Among 12 crystals that contain nitrogen, the workflow searches for one with a density of 4.3 g/cm³ within 0.2 g/cm³. The density is obtained from r2SCAN calculations in VASP, one candidate at a time. The search is guided by the mean atomic mass, which is known for each candidate and listed here.

| candidate | mean atomic mass (u) |
|---|---|
| YSc2AlN4 (R-3m) | 32.7 |
| LaHfNO2 (Pmma) | 72.7 |
| ZrNb2N3 (P-3m1) | 53.2 |
| Y3Sc2AlN6 (P2/m) | 39.0 |
| MoSiN2 (P6_3/mmc) | 38.0 |
| AlInB2N4 (Pm) | 27.4 |
| Sr4Bi2PN (Amm2) | 101.7 |
| ZnSiN2 (R3m) | 30.4 |
| Hf5NbN6 (C2/m) | 89.1 |
| HfTi4C2N3 (R3m) | 43.6 |
| ScInN2 (P4/nmm) | 46.9 |
| TaNb3C2N2 (Pm) | 64.0 |

Earlier results for crystals that contain nitrogen show that those with a higher mean atomic mass mostly have a higher density. The next candidate is chosen with this in mind. The first crystal to be calculated is ZnSiN2, and the result is 4.8 g/cm³. Since the value is too high, a candidate with a lower mean atomic mass is chosen next. This is AlInB2N4, whose mean atomic mass is 27.4 u, and its result is 4.4 g/cm³. This crystal is the one that was looked for, so the search ends here.